For GaInSb2 (R3m), I'm looking for the biaxial strain in the (0001) plane that gives a mean nearest-neighbour distance of 2.727 Å ± 0.002 Å, using PET-OMat-S in UPET. The runs are limited to the following settings: -2, -1, 0, +1 and +2 %.

Starting at 0 % gives 2.741 Å.

The value so far is too high. Since stretching a crystal usually moves its atoms apart, the next run goes to -1 %, which gives 2.732 Å.

The last two runs, joined by a straight line, hit the target at roughly -1.6 %. -2 % is the nearest setting I can use, and it gives 2.723 Å.

Neither -2 % nor -1 % gets within the tolerance, although the target of 2.727 Å lies between their results and the two settings are neighbours. Closest result: 2.723 Å, from -2 %. By linear interpolation the target corresponds to about -1.6 %.